## Picking a crystal from crystals of space group R3 by its band gap

The task is to find, among 10 crystals of space group R3, one whose band gap is 2.260 eV, within 0.200 eV. Candidates are calculated one after another with PBE0 in VASP. The crystal structures had been relaxed with r2SCAN before these calculations.

The mean atomic mass of each candidate is already known and listed below:

| candidate | mean atomic mass (u) |
|---|---|
| Al7As6P | 48 |
| In7As6P | 92 |
| Cd3Se2S | 88 |
| LaFeBi2O6 | 71 |
| Zn6Se5S | 68 |
| Hg6Se5S | 136 |
| Al3In3WO12 | 42 |
| Li7TaO6 | 23 |
| Y2GaInO6 | 46 |
| Cd6Se5S | 92 |

Earlier results for crystals of space group R3 point to a trend. A higher mean atomic mass mostly comes with a smaller band gap, so we pick candidates accordingly.

The first candidate is In7As6P, with a band gap of 1.189 eV. Because the result is too low, Zn6Se5S is calculated next. Its mean atomic mass of 68 u is lower, and it yields 3.313 eV. Following a straight line through the last two points, we look for a mean atomic mass near 80 u. That leads to Cd3Se2S (88 u), with a result of 2.318 eV. The result is close enough to 2.260 eV, so we have found the crystal we were after.